Screening point defects in crystals that contain tellurium for a target maximum gap near the Fermi level

Using r2SCAN in VASP, we calculate the maximum gap near the Fermi level of 12 point defects in crystals that contain tellurium one at a time until we find one at 0.75 eV, within 0.05 eV. Below are the values of distance to the site's neighbours for all candidates, as obtained in earlier calculations.

```
candidate	crystal structure	defect	mean distance to neighbours (Å)
Pb2TeSe	Pm	Sb-doped, cell of 24 atoms	3.05
Cd4TeSe2S	Pmm2	12.5% P	2.50
Mg2TeSe	Pmn2_1	S-doped, cell of 32 atoms	2.48
Zn5CdTe6	Cm	20% Li	2.70
PbTe	rock salt	Ir-doped, cell of 32 atoms	2.77
MoTe2	–	12.5% As, sheet	2.53
Sb4Te3Se3	–	Ge-doped, sheet, cell of 20 atoms	2.93
ZnTe	zinc blende	Se-doped, cell of 32 atoms	2.50
Zn3TeSeS	P3m1	Br-doped, cell of 36 atoms	2.70
Sb4Te5Se	Cm	25% Si	2.95
BeTe	zinc blende	Sn-doped, cell of 54 atoms	2.51
Cd2HgTe3	P3m1	P-doped, cell of 24 atoms	2.51
```

A useful guide comes from earlier results for point defects in crystals that contain tellurium: where the distance to the site's neighbours is larger, the maximum gap near the Fermi level is mostly smaller.

A first run for Zn5CdTe6 with 20% Li yields 1.63 eV.

Too high. We therefore moved to a larger distance to the site's neighbours and took Sb4Te5Se with 25% Si, with 2.95 Å. It yields 0.41 eV.

The last two results define a straight line that reaches the target at a distance to the site's neighbours of about 2.88 Å. Among those left, Ge-doped Sb4Te3Se3 is closest (2.93 Å), and its result is 0.75 eV.

That matches the target of 0.75 eV within the tolerance, and the search ends after three runs.